A target longitudinal speed of sound among crystals that contain titanium

This search runs through 10 crystals that contain titanium one by one. It stops at a longitudinal speed of sound of 5.093 km/s, within 0.100 km/s. All calculations use PET-OMat-S in UPET 0.3.1.

Earlier calculations give the mean nearest-neighbour distance of each candidate:

| candidate | structure | mean nearest-neighbour distance (Å) |
|---|---|---|
| TiAlIn4As5P | Cm | 2.5599 |
| Ti3Al2W3C4 | P3m1 | 2.2340 |
| Ti2V2Si4As3P | I4mm | 2.5454 |
| TiFePdSi2 | I-4m2 | 2.4197 |
| HfTiCN | P3m1 | 2.2330 |
| Zr2TiMoN4 | P3m1 | 2.2335 |
| Ti6CrAlC4 | P-6m2 | 2.2258 |
| Ti2CoCu | Pm | 2.5489 |
| TiPdTe4 | P-3m1 | 2.7518 |
| TiNb3Al2Ru6 | P-3m1 | 2.6751 |

The choice is guided by earlier results for crystals that contain titanium. There, a larger mean nearest-neighbour distance usually means a lower longitudinal speed of sound.

1. Ti6CrAlC4 is calculated first. It gives 8.333 km/s.
2. That is too high. The next candidate has a larger mean nearest-neighbour distance: TiAlIn4As5P, at 2.5599 Å. It gives 4.184 km/s.
3. Linear estimate for the mean nearest-neighbour distance: about 2.4867 Å. Nearest remaining candidate: Ti2V2Si4As3P, at 2.5454 Å. Result: 7.151 km/s.
4. Too high. Ti2CoCu, with a larger mean nearest-neighbour distance of 2.5489 Å, comes next. It yields 5.131 km/s.

This crystal meets the target of 5.093 km/s. The search stops.